Mean nearest-neighbour distance of Na2PtH4 (I4/mmm) as a function of biaxial strain in the (001) plane

This section determines the biaxial strain in the (001) plane at which the mean nearest-neighbour distance of Na2PtH4 (I4/mmm) reaches 1.8858 Å, within 0.0004 Å. The question is answered by calculations with PET-OMAD-S in UPET. Results can be obtained at -1, 0, +1 and +2 %, and at no other settings.

At 0 %, the first run produces a value of 1.8887 Å. The result so far is too high. The relation that stretching a crystal usually moves its atoms apart determines the side on which the search continues, and the calculation at -1 % yields 1.8856 Å. This value lies within the tolerance, and the search concludes.